### A target transverse speed of sound among crystals of two elements

Using UPET 0.3.1 with PET-OMat-S, the workflow calculates the transverse speed of sound of 10 crystals of two elements one by one until it finds a value of 1.578 km/s, within 0.100 km/s. As a starting point, the workflow draws on earlier calculations of the volume per atom, listed here for every candidate.

| candidate | structure | volume per atom (Å³) |
|---|---|---|
| NiO | rock salt | 9.429 |
| Si9Ge | I-4 | 20.697 |
| ZnPd | P4/mmm | 14.457 |
| BAs | zinc blende | 13.980 |
| AgSe3 | Im-3m | 21.471 |
| RuW7 | P-4m2 | 16.170 |
| TiB2 | P6/mmm | 8.570 |
| GaFe | CsCl type | 12.115 |
| CrN | rock salt | 8.794 |
| Ru3Sn2 | R-3m | 17.962 |

Since, among crystals of two elements, the transverse speed of sound has mostly been lower where the volume per atom is larger, the workflow takes this into account when choosing the next candidate.

Starting the search, CrN is calculated first and gives 4.672 km/s. This is too high, so the next candidate should have a larger volume per atom. The choice is RuW7, whose volume per atom is 16.170 Å³, and it gives 2.474 km/s. Following a straight line through the previous two results, the target should lie at a volume per atom near 19.177 Å³. Of the crystals not yet calculated, Ru3Sn2 (17.962 Å³) is closest, giving 1.581 km/s. This crystal satisfies the target within the tolerance, which ends the search after three runs.